### Screening crystals of space group P3m1 for a target density

From a set of 15 crystals of space group P3m1, a crystal with a density of 7.20 g/cm³ is sought, with a tolerance of 0.40 g/cm³. The density is computed for one candidate at a time using PET-MAD-S 1.6 in UPET.

For all candidates, the mean atomic mass is available in advance. The values are as follows.

```
candidate   mean atomic mass (u)
HgPb2SeS2                    126
CsTiTlF6                      55
Ga2InAs3                      80
Al2InP2N                      41
Al3As2N                       41
Hg3Te2S                      148
Ti3Al2WC2                     51
ZrHf3Re8                     176
Al3Ga3AsN5                    36
Nb2Mo2P3C                     60
InHgPt                       170
Ga2InSb3                     103
Hg4Te2SeS                    146
BaTlSiH                       93
ZnCd3Se4                      90
```

Previous calculations on crystals of space group P3m1 show a tendency for the density to be higher when the mean atomic mass is higher. This tendency informs the choice of the next candidate.

The first calculation is carried out for Ti3Al2WC2 and yields a density of 6.18 g/cm³.

The value lies below the target. The search therefore moves to Nb2Mo2P3C, whose mean atomic mass of 60 u is higher, and obtains 7.15 g/cm³.

With this result the search is complete after two runs. The crystal matches 7.20 g/cm³ within the tolerance.